The question here is at which share of Y replaced by Ti the mean nearest-neighbour distance of Y2O3 (R-3c) reaches 2.2472 Å, within 0.0100 Å. We answer it with SevenNet-l3i5 calculations in SevenNet 0.13.0. Runs can be done at 0, 25, 50, 75 and 100 %, but not at any setting in between or beyond.

A first calculation at 75 % yields 2.0511 Å. We are below the target, and with only one run we cannot say which way to go. Trying 100 % gives 2.0202 Å. Going this way did not help, so we try the other side at 50 % and get 2.0661 Å. The last step went the right way but not far enough, so the next run is at 25 %, further on. It gives 2.1473 Å. The direction was right, but the step fell short. Continuing to 0 % gives 2.2535 Å. That meets the target of 2.2472 Å. The search is complete after five runs. Exactly 2.2472 Å would correspond to about 1.5 %, interpolating between the runs.